### Determination of the pressure at which KLiNb2O6 (R32) attains a specified lattice parameter c

Which pressure gives KLiNb2O6 (R32) a lattice parameter c of 13.684 Å, to a tolerance of 0.010 Å? Runs with PBEsol in Quantum ESPRESSO 7.5 settle the question. Runs can be performed only at 0, 3, 6 and 12 GPa.

A first run at 0 GPa gives 13.749 Å. Given that pressure usually shortens the lattice parameters, a value that is too high points towards 3 GPa. The run at that setting gives 13.684 Å. This falls within the tolerance of the target, so the search ends.